## Screening crystals of the Cu3Au type that contain palladium by longitudinal speed of sound

One at a time, candidates from 9 crystals of the Cu3Au type that contain palladium are calculated with PBE in VASP until one shows a longitudinal speed of sound of 3.394 km/s, within 0.070 km/s. From earlier calculations, the volumes per atom of the candidates are as follows.

```
candidate,volume per atom (Å³)
PdPt3,15.49
CuPd3,14.54
Cu3Pd,12.88
NiPd3,14.34
Au3Pd,17.24
MgPd3,15.61
TiPd3,15.09
Pd3Ru,14.87
AgPd3,15.84
```

Earlier results for crystals of the Cu3Au type that contain palladium show that those with a larger volume per atom mostly have a lower longitudinal speed of sound. This relation guides the choice among the candidates.

1. MgPd3 is taken first, with a result of 4.476 km/s.
2. This is too high, so a crystal with a larger volume per atom comes next: Au3Pd, with a volume per atom of 17.24 Å³. It gives 3.215 km/s.
3. Too low a result calls for a smaller volume per atom. The choice falls on AgPd3, whose volume per atom is 15.84 Å³, and it gives 4.281 km/s.

Across three runs, the search narrowed the volume per atom of the wanted crystal to the interval from 15.84 Å³ to 17.24 Å³, as the results and the guiding rule require. The candidate list holds no untried crystal in that interval, and the search ends without a result. The closest value obtained was that of Au3Pd, 3.215 km/s.